At which pressure does ZrAl2PbO6 (P4/mmm) have a volume per atom of 9.51 Å³? A deviation of up to 0.03 Å³ is accepted. The search uses PBEsol calculations run in GPAW. Calculations can be performed at 0, 4, 8, 12 and 16 GPa and at no other setting.

The first setting is 0 GPa. It yields 10.19 Å³. The last result was too high. It follows from physics that pressure lowers the volume per atom. The search accordingly proceeds to 8 GPa. The run gives 9.83 Å³.

Drawing a straight line through the last two runs puts the target at about 15.1 GPa. The run is made at 16 GPa, as close as possible. It gives 9.53 Å³. This matches the target of 9.51 Å³ closely enough. The search ends.